**Finding the share of Se replaced by S that gives CdSe (zinc blende) a chosen lattice parameter a**

The target is a lattice parameter a of 6.150 Å for CdSe (zinc blende), with a tolerance of 0.010 Å. We vary the share of Se replaced by S and calculate each setting with r2SCAN in VASP 6.6.1. The choice is limited to 0, 25, 50, 75 and 100 %. Runs at other settings are not possible.

We start at 50 % and obtain 6.014 Å. This is too low, and one run does not tell us which way to go, so a second run is made at 100 %. It gives 5.888 Å. That step moved away from the target. The next run is at 25 %, on the other side, and gives 6.078 Å. Still short of the target, though the direction is right. A run at 0 % gives 6.143 Å. The result lies within the tolerance, which completes the search after four runs.